Using LDA in GPAW 26.7.0, we searched for the strain along [001] under uniaxial stress at which WO3 (ReO3 type) has a transverse strain of 0.122 %, within 0.010 %. Only -1.6, -0.8, +0.8 and +1.6 % are available as settings for the runs.

We started at +1.6 %. This gives −0.110 %. It is known that a crystal that is stretched in one direction usually shrinks across it. The result so far was too low, so the next setting was +0.8 %. This gave −0.056 %.

The linear estimate is −1.84 %. The nearest setting we can use is −1.6 %. It gives 0.117 %. This lies within the tolerance, which ends the search after three runs.